We want to find the biaxial strain in the (010) plane at which the mean nearest-neighbour distance of GaInO3 (C2/m) reaches 1.935 Å, within 0.002 Å. To answer this, we run calculations with PBEsol in VASP 6.6.1. The calculations are possible at 0, +1.5, +3 and +4.5 % and at no other setting.

We begin with a run at 0 %, which gives 1.903 Å.
So far the result is too low. We know that stretching a crystal usually moves its atoms apart. This points to +3 %, which yields 1.923 Å.
From a linear estimate based on the last two runs, we expect the target near +4.8 %. We run at +4.5 %, the closest available setting, and obtain 1.935 Å.
Since the value is within the tolerance, the search ends.

To keep track of the steps, the table below sets out every run in the order in which it happens.

```
strain (%)  mean nearest-neighbour distance (Å)
0                                         1.903
3                                         1.923
4.5                                       1.935
```